Band gap across crystals that contain gallium: finding a match to the target

The question is which of 12 crystals that contain gallium has a band gap of 1.0 eV, within 0.1 eV. The band gap is calculated for one candidate at a time with r2SCAN in GPAW 26.7.0.

The candidates and their mean nearest-neighbour distances, as obtained in earlier calculations, are as follows:

| candidate | mean nearest-neighbour distance (Å) |
|---|---|
| GaAgTeSe (P4mm) | 2.857 |
| GaCuSiSe4 (Aem2) | 2.318 |
| GaInSb2 (P3m1) | 2.703 |
| GaAs (rock salt) | 2.666 |
| GaTlSe2 (I4/mcm) | 2.637 |
| Ga3As2P (Imm2) | 2.403 |
| Al2Ga2AsP3 (Amm2) | 2.384 |
| AlGa2As3 (I-4m2) | 2.458 |
| Ga4SbAs3 (Pmm2) | 2.483 |
| HfZn3AlGa2 (C2/m) | 2.755 |
| GaInAs2 (Pmn2_1) | 2.498 |
| Zr6Ga2Ni (P-62m) | 2.777 |

In earlier results for crystals that contain gallium, those with a larger mean nearest-neighbour distance have mostly had a smaller band gap, and this guides the choice here. Starting with GaAs, the calculation gives 0.0 eV. The value falls short, so the next choice is Al2Ga2AsP3, whose mean nearest-neighbour distance of 2.384 Å is smaller. Its result is 1.7 eV. Following a linear estimate based on the last two results, a mean nearest-neighbour distance near 2.500 Å should hit the target. Among the candidates left, GaInAs2 (2.498 Å) is nearest and gives 0.4 eV. Drawing a straight line through the two most recent results suggests a mean nearest-neighbour distance near 2.445 Å, so the next candidate is AlGa2As3, with 2.458 Å, which yields 1.4 eV. A linear estimate from the last two results points to a mean nearest-neighbour distance of roughly 2.474 Å. The nearest remaining crystal is Ga4SbAs3 (2.483 Å), and its result is 0.5 eV. Unfortunately this one ends without a hit. Every result so far, read together with the rule that steered the search, points to a mean nearest-neighbour distance between 2.458 Å and 2.483 Å, and none of the candidates we haven't tried yet lies in that range. For the record, AlGa2As3 came closest to 1.0 eV with 1.4 eV.